### Finding the biaxial strain in the (001) plane that gives Si3GeC2 (Cc) a chosen strain normal to the plane

Which biaxial strain in the (001) plane gives Si3GeC2 (Cc) a strain normal to the plane of 2.662 %, within 0.200 %? To find out, we calculate the strain normal to the plane with CHGNet 0.3.0 in the chgnet package at several settings. Only the settings -2.4, -1.2, +1.2 and +2.4 % are open to calculation, and no values in between can be tried.

The first run, at +1.2 %, gives -1.275 %. So far the value is too low. Physics gives a clear hint here: a crystal that is stretched in a plane usually gets thinner across it. Following that hint, we move to -2.4 % and obtain 2.563 %. This result lies within the tolerance, which completes the search.